### Finding the biaxial strain in the (110) plane that gives AlP (zinc blende) a specified strain normal to the plane

For AlP (zinc blende), the biaxial strain in the (110) plane is sought at which the strain normal to the plane equals 0.476 % within a tolerance of 0.100 %. The calculations are done with LDA in CP2K 2026.2. A run may be performed at each of the settings -1.6, -0.8, +0.8 and +1.6 %, but at no other setting.

The search begins at −1.6 %, where the result is 1.069 %. The result so far is too high, and since a crystal that is stretched in a plane usually gets thinner across it, the setting −0.8 % is the appropriate next step. It gives 0.515 %. The target is thus met within the tolerance, and the search concludes after two runs.